At what biaxial strain in the (001) plane does the mean nearest-neighbour distance of Li3NbS4 (P-43m) reach 2.3761 Å, to within 0.0006 Å? We answer this with calculations using optB88-vdW in CP2K. Calculations can only be run at the following settings: 0, +0.75, +1.5 and +2.25 %.

Starting at +2.25 %, we obtain 2.3838 Å. The value so far is too high. Since stretching a crystal usually moves its atoms apart, the next setting should be +1.5 %, which gives 2.3798 Å.

From a straight line through the two most recent points, the target lies near +0.81 %. At +0.75 %, the nearest available setting, the result is 2.3759 Å. This is within the tolerance, so the search stops here.